The task is to find which of 12 crystals that contain aluminium has a transverse speed of sound of 4.149 km/s, to within 0.090 km/s. Calculations with PET-OMat-S in UPET 0.3.1 give the transverse speed of sound of one candidate at a time. Previous calculations fix the mean nearest-neighbour distance of every candidate. The table below gathers these results.

```
candidate	structure	mean nearest-neighbour distance (Å)
ThAl	Cmcm	2.92
Ti2AlN3	C2/m	2.05
Sc2AlBP4	Cm	2.23
Al3As2P	P3m1	2.43
Al3GaSb3As	R3m	2.61
Y2AlGaP4	Cm	2.47
Al5Sb2As2P	R3m	2.51
TiAlNiRu	P4mm	2.59
TiAlCoIr	P4mm	2.57
AlGa3SbAs3	Pm	2.51
Al9Co4Ni2	R3	2.43
Ti3Al8Mo	Imm2	2.71
```

The choice follows a trend from earlier results for crystals that contain aluminium: those with a larger mean nearest-neighbour distance mostly have a lower transverse speed of sound.

For the first candidate, Y2AlGaP4, the calculation gives 1.887 km/s.

The value lies below the target, and Ti2AlN3, with a smaller mean nearest-neighbour distance of 2.05 Å, comes next. The calculation yields 5.899 km/s.

A straight line through the last two results puts the target at a mean nearest-neighbour distance of about 2.23 Å. Of the candidates left, Sc2AlBP4 comes nearest with 2.23 Å, and it gives 3.270 km/s.

This search ends without success. Judging by the guiding rule and the results to date, the wanted crystal should show a mean nearest-neighbour distance from 2.05 Å to 2.23 Å. The candidates not yet tried all lie outside that interval. The closest value comes from Sc2AlBP4: 3.270 km/s.